At which biaxial strain in the (001) plane does the minimum direct gap of BaSrHfSnO6 (P4_2/mmc) reach 3.762 eV, within 0.050 eV? We answer this with PBEsol calculations in Quantum ESPRESSO. The choice is limited to -4.5, -3, -1.5 and 0 %. A run at a setting in between is not possible.

At −4.5 %, the first run gives 4.421 eV.

The first run used the setting at one end of the range, and its result was too high. Only settings on one side remain. The next run uses −1.5 % and gives 3.771 eV.

This meets the target. The search is over after two runs.